**Tuning the band gap of AlGa3Sb4 (R3m) by shear strain between [0001] and [1-100]**

We search for the shear strain between [0001] and [1-100] that brings the band gap of AlGa3Sb4 (R3m) to 0.90 eV ± 0.01 eV, using LAK in VASP 6.6.1. Before these calculations, the structures were relaxed with LDA. The accessible settings are limited to 0, +1.12, +2.25 and +3.38 %.

A first calculation at 0 % returns 0.94 eV. Since the first run, at the extreme setting, came out too high, the search can only move in one direction. +1.12 % comes next and gives 0.90 eV. With the result this close to 0.90 eV, within the tolerance, no further runs are needed. The search took two runs.